# Strain along [11-20] under uniaxial stress as a means of setting the volume per atom of Sb2Te2Se (R-3m)

We seek the strain along [11-20] under uniaxial stress at which the volume per atom of Sb2Te2Se (R-3m) equals 29.89 Å³ to within 0.01 Å³. The calculations use SevenNet-0+D3(BJ) as implemented in SevenNet 0.13.0. Runs are limited to 0, +0.75, +1.5 and +2.25 %, and no intermediate settings are available.

A first calculation is made at +2.25 % and gives 29.96 Å³. So far the value is too high. It is known that stretching a crystal usually gives it more volume. The search therefore moves to +1.5 %, which gives 29.92 Å³. A straight line through the last two runs reaches the target at about +0.94 %. The nearest available setting is +0.75 %, which gives 29.87 Å³. The settings +0.75 % and +1.5 % are neighbours, and their results bracket the target of 29.89 Å³. Neither result is within the tolerance, so no setting satisfies the search. The best available is +0.75 %, which gives 29.87 Å³, while a linear estimate places the target at about +1.05 %.